The aim is to find the pressure that gives BaBr2 (Pnma) a minimum direct gap of 3.66 eV, within 0.02 eV. This is worked out with a series of calculations using LDA in FLEUR MaX-R8.1. For the geometry, an earlier relaxation with PBEsol was used. Runs are possible at 0, 2, 4 and 8 GPa, and at no other settings.

To begin with, a run at 0 GPa gives 4.02 eV.

The opening run sat at one end of the range of settings, and its value was too high. With only one direction left to explore, we move to 2 GPa, which produces 3.85 eV.

Drawing a straight line through the last two results puts the target near 4.2 GPa. We take 4 GPa, the closest setting on offer, and get 3.74 eV.

The step was in the right direction but too short, so we go on to 8 GPa and get 3.65 eV.

With this result inside the tolerance, the search is complete after four runs.